Calculations with PBE in VASP 6.6.1 are used to find the pressure for which Cu3AuSn4 (P2/m) attains a mean nearest-neighbour distance of 2.6317 Å, to within 0.0020 Å. The settings considered here are restricted to 0, 1.5, 3 and 4.5 GPa.

Starting at 0 GPa, the calculation gives 2.6644 Å. It is known that pressure usually brings the atoms closer together. With the current value too high, the calculation was therefore repeated at 1.5 GPa, which yielded 2.6469 Å. A straight line through the last two runs reaches the target at about 2.8 GPa. The nearest available setting, 3 GPa, gives 2.6315 Å. This lies within the tolerance, and the search was concluded after three runs.

For reference, the runs discussed above are collected in the table below in the sequence in which they were carried out.

```
pressure (GPa)  mean nearest-neighbour distance (Å)
0                                            2.6644
1.5                                          2.6469
3                                            2.6315
```